The goal is the biaxial strain in the (0001) plane that brings the maximum zone-centre phonon frequency without LO shift of CaAl2Si2 (P-3m1) to 363 cm⁻¹, within 2 cm⁻¹. We calculate with r2SCAN in VASP 6.6.1. Runs exist only at the following settings: 0, +1, +2 and +3 %.

Starting at 0 %, the calculation gives 386 cm⁻¹. A value that is too high at the outermost setting leaves only one direction open. The search therefore tries +1 % next and obtains 374 cm⁻¹. A straight line through the two latest runs hits the target at roughly +1.9 %. At +2 %, the nearest available setting, the result is 362 cm⁻¹. This value falls within the tolerance of the target, so the search ends here after three runs.